### Tuning the uniaxial stress of AlIn6Sb7 (R3m) by strain along [0001] under uniaxial stress

The strain along [0001] under uniaxial stress giving a uniaxial stress of -1.4 GPa ± 0.1 GPa for AlIn6Sb7 (R3m) is sought. Runs are made with PBEsol+D3 in SIESTA. The available settings are limited to -2, -1, +1 and +2 %.

A first run at -1 % gives -0.7 GPa. Because more stretching needs more tensile stress, and the value obtained so far is too high, the search was moved to -2 %. This run gave -1.4 GPa. This is within the tolerance, and the search ends.